At which biaxial strain in the (0001) plane does the band gap of Li8HfO6 (R-3) come to 5.333 eV, within 0.005 eV? We settle this by calculations with PBEsol in ABINIT. Calculations are available only at the following settings: -0.8, 0, +0.8 and +1.6 %.

The first run, at 0 %, gives 5.398 eV.

Since the result is too high and one point says nothing about the trend, we add a run at +0.8 %. It gives 5.365 eV.

From a linear estimate based on the last two runs, the target should be reached near +1.58 %. The closest setting we can use is +1.6 %, and it yields 5.332 eV.

With that, the target is met within the tolerance, and the search ends.